### Looking through sheets that contain iodine for a set value of energy above the bulk

Which of these 12 sheets that contain iodine reaches an energy above the bulk of 0.22 J/m², within 0.01 J/m²? We find out by running PET-MAD-S 1.6+D3(BJ) in UPET on one candidate after another.

We start from known values. Earlier calculations give the following mean nearest-neighbour distances:

| candidate | form | mean nearest-neighbour distance (Å) |
|---|---|---|
| KYI2F2 | single layer | 2.6279 |
| BiSbI6 | 2 layers | 3.0372 |
| Tl2Pt4Bi3I3 | single layer | 2.7527 |
| TiIN | 2 layers | 2.2710 |
| BiSbS2I2 | 2 layers | 2.7387 |
| CuI | 4 layers | 2.5785 |
| LaI3 | 2 layers | 3.1854 |
| Ga2Te2ICl | 4 layers | 2.4473 |
| ZnAl2P2I2 | single layer | 2.3849 |
| PbI2 | single layer | 3.2442 |
| ThTe2I2 | single layer | 3.0208 |
| CaCdI4 | 2 layers | 3.0320 |

The choice is guided by earlier results for sheets that contain iodine, in which those with a larger mean nearest-neighbour distance mostly have a lower energy above the bulk.

The first candidate, KYI2F2, comes out at 0.64 J/m². Above the target, so we choose PbI2, whose mean nearest-neighbour distance of 3.2442 Å is larger, and obtain 0.18 J/m². The last two results, joined by a straight line, suggest a mean nearest-neighbour distance of about 3.1906 Å. Nearest among the rest is LaI3 with 3.1854 Å, and it comes out at 0.17 J/m². For LaI3, the value went the wrong way despite the rule of thumb. Clearly the mean nearest-neighbour distance does not decide everything, and the search continues. Since the result is below the target, we pick CaCdI4, with a smaller mean nearest-neighbour distance of 3.0320 Å. Result: 0.20 J/m². A straight line through the last two results puts the target at a mean nearest-neighbour distance of about 2.9297 Å. Of those left, ThTe2I2 comes nearest (3.0208 Å), and it gives 0.22 J/m². So this is the crystal we wanted, and the search ends here.